Which of the crystals that contain vanadium has the wanted elastic constant C33

Target: an elastic constant C33 of 318.17 GPa, within 20.00 GPa. Candidates: 12 crystals that contain vanadium. Each is calculated in turn with PET-MAD-S 1.6 in UPET.

Below is the formation energy for each candidate, as found in earlier calculations.

```
candidate  structure  formation energy (eV/atom)
NbVSiC           R3m                       −0.49
TaVN            P3m1                       −0.94
Ta2Nb3VN6       P3m1                       −1.35
V3WC4          P-3m1                       −0.28
TiVSi2          R-3m                       −0.26
HfV4C3      P6_3/mmc                       −0.51
VMoC2            R3m                        0.17
Hf2Nb2VC5        R3m                       −0.83
Ti2VC2N         I4mm                       −1.21
VAu3          P4/mmm                       −0.01
Nb4VC2N3       P-6m2                       −0.97
NbVN2            P-6                       −1.21
```

In earlier results for crystals that contain vanadium, formation energy and elastic constant C33 mostly move in opposite directions. A candidate with a higher formation energy is therefore expected to have a lower elastic constant C33. For NbVN2, the first candidate, the elastic constant C33 comes out as 635.50 GPa. That is too high, so the next candidate has a higher formation energy: NbVSiC, at −0.49 eV/atom. It gives 326.72 GPa. A match. Search finished after two runs.